ZrMo2N3 (Cmc2_1): finding the share of Mo replaced by W that gives the wanted Young's modulus

Goal: a Young's modulus of 380.7 GPa for ZrMo2N3 (Cmc2_1), within 3.0 GPa, by adjusting the share of Mo replaced by W. Calculations: PET-MAD-S 1.6, UPET 0.3.1. Runs are possible at 25, 50, 75 and 100 % and at no other settings.

The first run, at 100 %, gives 424.0 GPa.

Since the starting setting was already an extreme one and the result was too high, I could only move in one direction. The next run, with 75 %, gives 397.8 GPa.

The linear estimate from the last two points is about 59 %. I ran the closest available setting, 50 %, and got 378.7 GPa.

This meets the target of 380.7 GPa within the tolerance, and I stopped after three runs.